The question here is at which biaxial strain in the (100) plane the mean nearest-neighbour distance of NiCuO2 (I4_122) reaches 1.8935 Å, within 0.0007 Å. It is answered with HISS calculations in the unnamed plane-wave code. For this question the available runs cover 0, +1, +2 and +3 % only.

At 0 %, the starting point, the calculation yields 1.8842 Å. So far the result is too low. It is known that stretching a crystal usually moves its atoms apart, so +2 % is the natural next step, and it gives 1.8935 Å. This result lies within the tolerance, and the search ends.